Using UPET 0.3.1 with PET-MAD-S 1.6, I determine at which share of Ge replaced by Si the formation energy of Ge3N4 (Fd-3m) is -0.5431 eV/atom, to within 0.0500 eV/atom. I can run the calculations only at the following settings: 0, 33.3, 50, 83.3 and 100 %.

My first calculation is at 83.3 %, with a result of -0.9374 eV/atom. The value is below the target, and one run does not show the direction. A second run at 50 % gives -0.5484 eV/atom. That meets the target of -0.5431 eV/atom within the tolerance, and the search ends after two runs.